I wanted to find the biaxial strain in its plane at which the electron affinity of SnS2 (single layer) reaches 5.44 eV, within 0.01 eV, using LDA calculations in VASP 6.6.1. The available settings are limited to 0, +0.75, +1.5 and +3 %, and I have no runs at any other value.

At 0 %, the first result was 5.40 eV.

I started at the end of the available range and got a value that was too low. That leaves only the settings on one side, and I continued with +1.5 %, which gave 5.48 eV.

A straight line through the last two runs reaches the target at about +0.75 %. The nearest available setting is +0.75 %, which gave 5.44 eV.

The result lies within the tolerance of the target, so no further runs are needed.